Using UPET with PET-OMat-S, we locate the biaxial strain in the (0001) plane at which Al5Cu5Ru2 (R3) reaches an in-plane stress of 2.036 GPa to within 0.500 GPa. The available settings are limited to -2, -1, +1 and +2 %.

We start at −1 % and obtain −2.506 GPa. The current value is too low. Since more stretching needs more tensile stress, the next run uses +1 % and gives 2.211 GPa. The search therefore ends after two runs, since the result falls within the tolerance. Interpolating between the runs, we estimate that exactly 2.036 GPa is reached at about +0.93 %.